Out of 12 crystals of space group I4_1/amd, which one has a density of 4.8 g/cm³ (within 0.2 g/cm³)? To find out, we calculated the density for the candidates one after the other, using r2SCAN in the unnamed code.

Here is the mean atomic mass of each candidate, which is known before the search starts.

| candidate | mean atomic mass (u) |
|---|---|
| VO2 | 28 |
| LiInO2 | 38 |
| CaO2 | 24 |
| HfNbC2 | 74 |
| LaPO4 | 39 |
| SnO2 | 50 |
| TiSiS4 | 34 |
| AuCl | 116 |
| CaHfN2 | 62 |
| ZnAu2O4 | 75 |
| LaAsO4 | 46 |
| NbB2 | 38 |

To pick candidates, we used a trend from earlier results for crystals of space group I4_1/amd. There, a higher mean atomic mass mostly comes with a higher density.

First we calculated SnO2: 6.1 g/cm³. Since this is too high, the next candidate should have a lower mean atomic mass. We chose TiSiS4 (34 u) and got 2.9 g/cm³. From a straight line through the last two results, the target lies at a mean atomic mass of about 44 u. The nearest candidate left is LaAsO4, with 46 u, giving 5.1 g/cm³. A linear estimate based on the last two results gives a mean atomic mass of about 44 u. Of the remaining crystals, LaPO4 is closest at 39 u, and its result is 4.7 g/cm³. That is close enough, so this is the one.